This section determines the biaxial strain in the (0001) plane at which AlCo (R-3m) attains a Fermi velocity of 3.559 ×10⁵ m/s, within 0.009 ×10⁵ m/s, using PBEsol calculations carried out in VASP. Calculations are available at -2, -1, 0, +1 and +2 % and at no other settings.

At 0 %, the starting point, the result is 3.480 ×10⁵ m/s.

With only one value, and that one below the target, the direction of the next step is not yet known. A run at +2 % is therefore added, giving 3.583 ×10⁵ m/s.

The target lies between the results at 0 % and +2 %, so the next run is at +1 %, between the two. It gives 3.539 ×10⁵ m/s.

For the target of 3.559 ×10⁵ m/s, the search ends without a match. The adjacent settings +1 % and +2 % fall on either side of it, neither within the tolerance. Closest is +1 %, at 3.539 ×10⁵ m/s, and a straight line between the two results meets the target near +1.5 %.